**Selection by minimum direct gap among crystals of three elements**

Target: a minimum direct gap of 2.6 eV within 0.2 eV, among 13 crystals of three elements. Each candidate is calculated in turn with PBEsol in Quantum ESPRESSO 7.5. For each candidate, the mean nearest-neighbour distance from earlier calculations is as follows.

| candidate | structure | mean nearest-neighbour distance (Å) |
|---|---|---|
| Rb2MoO4 | C2/m | 2.07 |
| MgZn3Te4 | Amm2 | 2.65 |
| Sc2HfO5 | Cmc2_1 | 2.03 |
| Ga5As3N2 | C2 | 2.12 |
| Mg2ZnTe3 | I-4m2 | 2.72 |
| Mg4HgS5 | R3m | 2.46 |
| NaPF6 | R-3 | 1.72 |
| ScInS2 | R-3m | 2.70 |
| Ba2AuAs | Heusler | 3.40 |
| MgZn3S4 | P3m1 | 2.33 |
| ZrSnO4 | I4_1/amd | 1.97 |
| KScO2 | R-3m | 2.28 |
| Zn2SiO4 | spinel | 1.79 |

Among crystals of three elements, those with a larger mean nearest-neighbour distance have mostly had a smaller minimum direct gap in earlier results, and the choice of candidates follows this.

Ga5As3N2 comes first and gives 0.3 eV.

Too low, hence a smaller mean nearest-neighbour distance. NaPF6, at 1.72 Å, gives 7.3 eV.

By a straight line through the last two results, the target lies at a mean nearest-neighbour distance of about 1.99 Å. ZrSnO4 (1.97 Å) is nearest and yields 2.6 eV.

The result is within the tolerance, and this crystal is the one sought.